## Tuning the density of HfSnSe2S2 (P3m1) by pressure

Task: find the pressure at which the density of HfSnSe2S2 (P3m1) reaches 6.392 g/cm³, within 0.030 g/cm³. Calculations with PBE+D3(BJ) in VASP answer this. Only the following settings are available for runs: 0, 1, 2 and 4 GPa.

At 0 GPa, the result is 6.055 g/cm³.

The current value is too low, and pressure raises the density. The search therefore moves to 2 GPa. The result there is 6.380 g/cm³. The target is met within the tolerance, which ends the search.